We look for a crystal among 15 crystals of space group P-3m1 with a formation energy of −1.3611 eV/atom, to within 0.1000 eV/atom. Each run covers one candidate, with r2SCAN in the unnamed plane-wave code.

Known mean nearest-neighbour distance of the candidates, from earlier calculations:

```
candidate   mean nearest-neighbour distance (Å)
Zr2BC                                    2.3933
Ti4In2BO                                 2.3566
LaAl2BiO6                                1.9603
Y2InN3                                   2.3978
Co2RuSi6                                 2.2860
Ca2ZnO3                                  2.2836
Zn2PbSe2S                                2.7055
Ba3MgNb2O9                               2.1654
Zr2RuN3                                  2.2151
Li13Sn5                                  2.7986
TiAg                                     2.8242
YNbBe2Ge2                                2.4018
LiVS2                                    2.4842
LaSc2N3                                  2.3511
CaAl2Ga2                                 2.6963
```

Earlier results for crystals of space group P-3m1 show that those with a larger mean nearest-neighbour distance mostly have a higher formation energy. This guides the choice.

The first candidate is TiAg, with a formation energy of 0.0588 eV/atom. Since the value is too high, we pick LiVS2, whose mean nearest-neighbour distance is smaller at 2.4842 Å. The result is −1.3767 eV/atom. This crystal is therefore the one looked for. Search complete after two runs.